**Finding the share of Si replaced by Ge at which Si (diamond) reached a chosen maximum zone-centre vibration frequency**

I wanted to know at which share of Si replaced by Ge the maximum zone-centre vibration frequency of Si (diamond) would come to 281.1 cm⁻¹, within 10.0 cm⁻¹. This was worked out with PET-MAD-S 1.6 calculations in UPET. Calculations could be done only for the settings 0, 12.5, 50, 87.5 and 100 %, and no values between or beyond these were available.

A first run was made at 0 %. It gave 510.2 cm⁻¹.

The value from the first run was too high, and that run had been made at one end of the range of settings. This left only settings on one side, and of these 50 % was run next, giving 411.2 cm⁻¹.

The last step had not gone far enough, although the direction was correct. The next run, at 87.5 %, gave 370.2 cm⁻¹.

Since the last step moved toward the target without reaching it, the next run was made further on, at 100 %, and gave 285.5 cm⁻¹.

The run at 100 % gave 285.5 cm⁻¹, which met the target of 281.1 cm⁻¹. In total, four runs were needed.